The aim is to find the biaxial strain in the (0001) plane at which SiC (P6_3mc) has a mean nearest-neighbour distance of 1.866 Å to within 0.001 Å, using PET-MAD-S 1.6+D3(BJ) in UPET. The settings open to us are limited to -1, 0, +1 and +2 %.

Starting at 0 %, we obtain 1.879 Å.

Stretching a crystal usually moves its atoms apart, as is well established. With the value too high, the search moves to −1 % and obtains 1.866 Å.

This is close enough to 1.866 Å, and the search ends after two runs.